The objective was a shear modulus of 126.2 GPa, within 4.0 GPa, from one of 13 crystals that contain zirconium. Candidates were calculated one after another in the unnamed plane-wave code with r2SCAN+rVV10.

The mean nearest-neighbour distance of each candidate was already known from earlier calculations and is listed below.

```
candidate     structure  mean nearest-neighbour distance (Å)
ZrC         zinc blende                               2.1991
ZrPtSe4            P2/m                               2.5747
Sr2ZrTiO6        P4/mmm                               2.1425
ZrC           rock salt                               2.3517
CaZr2PbO6          Cmmm                               2.1804
ZrGe3O8            Cmmm                               1.9072
ZrHf2TiS8          P2/m                               2.4980
ZrSe2         CdI2 type                               2.6915
Mg2ZrTiO6        P4/mmm                               2.1011
ZrTiPb2O6        P4/mmm                               2.1503
ZrTiPb2O6          P4mm                               2.0360
ZrTiSnPbO6          R3m                               2.0289
ZrTe5              Cmcm                               2.8839
```

For crystals that contain zirconium, earlier results indicated that the shear modulus was mostly lower where the mean nearest-neighbour distance was larger. The search made use of this. The first candidate was ZrTe5, with a shear modulus of 11.7 GPa. With the result too low, the search moved to a smaller mean nearest-neighbour distance: ZrC (zinc blende) (2.1991 Å), which gave 39.9 GPa. Too low. The next candidate, ZrGe3O8, had a smaller mean nearest-neighbour distance (1.9072 Å) and gave 126.2 GPa. ZrGe3O8 gave 126.2 GPa and met the target. The search was closed after three runs.